A search of films with (0001) faces for a given work function

The question in this section is which of 14 films with (0001) faces has a work function of 4.486 eV, to within 0.070 eV. The work function was calculated one candidate at a time with r2SCAN in VASP.

Values of the mean nearest-neighbour distance from earlier calculations are available for all the candidates and are listed in the table.

```
candidate     crystal structure                     film  mean nearest-neighbour distance (Å)
B(0001)                    R-3m                    8.3 Å                                1.714
WMo2(0001)            CdI2 type                   13.6 Å                                2.635
Bi(0001)                   R-3m                    7.8 Å                                3.074
LuAl3(0001)            P6_3/mmc                    9.2 Å                                2.821
Te(0001)                 P3_121                    9.9 Å                                2.775
In(0001)                    hcp                   13.2 Å                                3.273
Li3Ga2(0001)               R-3m                    9.2 Å                                2.571
LiSc(0001)                    –  10 Å, Sc at the surface                                3.053
La(0001)                    hcp                    8.9 Å                                3.712
Ru(0001)                    hcp                   12.9 Å                                2.591
Zr(0001)                 P6/mmm                   11.4 Å                                2.990
BaPb3(0001)                R-3m                   14.2 Å                                3.373
Sc3Al(0001)            P6_3/mmc                    5.0 Å                                2.969
Ti(0001)                    hcp                    7.0 Å                                2.792
```

The choice of candidates was guided by earlier results for films with (0001) faces, in which a larger mean nearest-neighbour distance is mostly accompanied by a smaller work function. The calculation for Ru(0001), the first candidate, gives 5.003 eV. As this is too high, a crystal with a larger mean nearest-neighbour distance was needed, and Zr(0001), at 2.990 Å, gives 3.223 eV. Based on a straight line through the last two results, the mean nearest-neighbour distance needed is about 2.707 Å. The closest remaining candidate is Te(0001) (2.775 Å), giving 4.665 eV. The last two results give a linear estimate of about 2.802 Å for the mean nearest-neighbour distance. Among those left, Ti(0001) comes nearest at 2.792 Å, and its result is 4.519 eV. This is close enough to 4.486 eV to meet the tolerance, so this crystal is the one that was wanted.